Among 10 crystals of space group P3m1 that contain sulfur, one with a Young's modulus of 53 GPa, within 1 GPa, is sought. Each candidate gets a separate PET-OMAD-S calculation in UPET 0.3.1.

Earlier calculations give the mean nearest-neighbour distance of each candidate:

| candidate | mean nearest-neighbour distance (Å) |
|---|---|
| MgCdHgS3 | 2.4879 |
| Be5CdTe3S3 | 2.2454 |
| Cd5HgSeS5 | 2.5363 |
| Pb3TeSeS | 3.0373 |
| Zn6CdHgS8 | 2.3504 |
| Cd6Te3Se2S | 2.6636 |
| Hg6Te3Se2S | 2.6790 |
| Zn6Te3Se2S | 2.4707 |
| CuAsS2 | 2.3004 |
| Mg3Zn3Se5S | 2.4575 |

In earlier results for crystals of space group P3m1 that contain sulfur, those with a larger mean nearest-neighbour distance mostly have a lower Young's modulus. The choice of candidate follows this trend.

The first candidate is Cd6Te3Se2S, with a Young's modulus of 38 GPa.

A smaller mean nearest-neighbour distance should raise the result, so Mg3Zn3Se5S (2.4575 Å) follows and gives 48 GPa.

The last two results, joined by a straight line, place the target at a mean nearest-neighbour distance of about 2.3544 Å. Zn6CdHgS8, at 2.3504 Å, is nearest and gives 72 GPa.

The search ends without a match. The results so far and the rule that guided the search indicate that the wanted crystal should have a mean nearest-neighbour distance between 2.3504 Å and 2.4575 Å, but no untried candidate falls in that range. The closest result was that of Mg3Zn3Se5S, at 48 GPa.